## Selecting among films with (10-10) faces by ionisation energy

We search 14 films with (10-10) faces for one with an ionisation energy of 5.91 eV. A deviation of up to 0.10 eV is accepted. Each candidate is calculated in turn with HSE06@PBE in GPAW 26.7.0. All structures had already been relaxed with PBEsol. This is a different method from the one used for the values. Earlier calculations give the band gap of each candidate. The table lists them.

| candidate | crystal structure | film | band gap (eV) |
|---|---|---|---|
| InP(10-10) | wurtzite | 10.8 Å | 1.7 |
| GaN(10-10) | wurtzite | 5.5 Å | 3.1 |
| BN(10-10) | wurtzite | 11.0 Å | 5.3 |
| SiGe(10-10) | wurtzite | 13.6 Å, H-capped | 1.3 |
| Zn4Se3S(10-10) | – | 14 Å, S at the surface | 2.8 |
| Li3N(10-10) | P6/mmm | 12.5 Å | 1.9 |
| AlSb(10-10) | wurtzite | 15.1 Å | 1.5 |
| NaLi2H3(10-10) | P-3m1 | 13.1 Å | 3.8 |
| Zn3Te2Se(10-10) | – | 11 Å, Se at the surface | 2.4 |
| ZnSe(10-10) | wurtzite | 10.3 Å | 2.7 |
| AlP(10-10) | wurtzite | 13.4 Å | 2.5 |
| Cs5RbCl6(10-10) | P-3m1 | 8.4 Å | 4.7 |
| ZrSiC2(10-10) | P6_3mc | 14.2 Å | 0.7 |
| AlGa3In2As6(10-10) | P31m | 6.1 Å | 1.4 |

For films with (10-10) faces, earlier results link band gap and ionisation energy. When the band gap is larger, the ionisation energy is mostly higher as well. This guides the search.

First, Zn4Se3S(10-10) is calculated. Its ionisation energy is 6.46 eV.

The result is too high. The search moves to a smaller band gap. The next candidate is Li3N(10-10), at 1.9 eV. It yields 3.62 eV.

The result is too low. The search moves to a larger band gap. The next candidate is AlP(10-10), at 2.5 eV. It yields 6.16 eV.

A straight line through the last two results puts the target at a band gap of about 2.4 eV. Among the remaining candidates, Zn3Te2Se(10-10) comes nearest, at 2.4 eV. It gives 5.92 eV.

This crystal meets the target within the tolerance. No further candidates are needed.